Finding the biaxial strain in the (0001) plane that gives ZrHf2Nb3N6 (P3m1) the wanted density

The question was which biaxial strain in the (0001) plane brings the density of ZrHf2Nb3N6 (P3m1) to 9.68 g/cm³, give or take 0.01 g/cm³. I answered it with MACE-MPA-0 runs in MACE. Keep in mind that the settings are limited to -1, 0, +1 and +2 %.

The first run, at 0 %, gave 9.83 g/cm³.

We are too high at this point. It is known that stretching a crystal usually lowers its density. That points to +1 %, which gives 9.76 g/cm³.

From the last two runs, a linear estimate gives roughly +2.1 %. So I ran +2 %, the nearest setting. That gave 9.68 g/cm³.

This lies within the tolerance of the target. The search took three runs.